# The density of crystals that contain arsenic and the choice of a candidate

Among 11 crystals that contain arsenic, a crystal is sought whose density is 4.58 g/cm³, within 0.09 g/cm³. Each candidate is calculated in turn with PBE, using VASP 6.6.1. The mean atomic mass is already known for each candidate and is listed below.

| candidate | structure | mean atomic mass (u) |
|---|---|---|
| BiAsSe4 | Cm | 99.96 |
| Sn4As | I4/mmm | 109.95 |
| Al3BSbAs2P | Amm2 | 49.29 |
| Al2In2Sb3As | R3m | 90.48 |
| Ca2CuAsO4 | P4/mmm | 35.33 |
| In2AsN | R3m | 79.64 |
| AlInAs2 | P-4m2 | 72.91 |
| MnAgAsS3 | Cc | 55.65 |
| Al2In3SbAs4 | R3m | 81.99 |
| Mg3BiAs2P | P-6m2 | 66.10 |
| In6SbAsP4 | C2 | 84.12 |

Among crystals that contain arsenic, a higher mean atomic mass has in earlier results mostly gone with a higher density. The search makes use of this.

1. First, Mg3BiAs2P is calculated, giving 3.64 g/cm³.
2. The result falls short of the target, so the search turns to a higher mean atomic mass. With Al2In2Sb3As, whose mean atomic mass is 90.48 u, the value is 4.76 g/cm³.
3. A straight line through the last two results puts the target at a mean atomic mass of about 86.56 u. Of the candidates left, In6SbAsP4 comes nearest (84.12 u), and it gives 4.90 g/cm³.
4. Against the rule of thumb, In6SbAsP4 lies further from the target. Other factors besides the mean atomic mass evidently play a part, and the search goes on. As the value is above the target, In2AsN is tried next, having a lower mean atomic mass (79.64 u). It yields 5.95 g/cm³.
5. With In2AsN, the value moved the wrong way, despite the guide. The mean atomic mass does not account for everything, and further candidates are calculated. Since the result is too high, AlInAs2 is chosen next for its lower mean atomic mass of 72.91 u. The result is 4.60 g/cm³.

This crystal is the one sought, and the search ends here.